### Pressure as a route to a target entropy at 298 K in Ga2O3 (R-3c)

At what pressure does the entropy at 298 K of Ga2O3 (R-3c) reach 16.47 J/(K·mol of atoms) within 0.06 J/(K·mol of atoms)? Runs with PBEsol in VASP 6.6.1 settle this. Calculations are available only at 0, 3, 6 and 12 GPa, so the answer must be chosen from these settings.

The search begins at 0 GPa with a value of 16.84 J/(K·mol of atoms). The value from the first run, made at a limiting setting, exceeds the target. The search therefore continues on the only side left, where 6 GPa gives 16.18 J/(K·mol of atoms). A linear estimate from the last two results puts the target at about 3.4 GPa, so the run is made at 3 GPa, the closest setting available, and gives 16.49 J/(K·mol of atoms). The result is within the tolerance, which ends the search after three runs.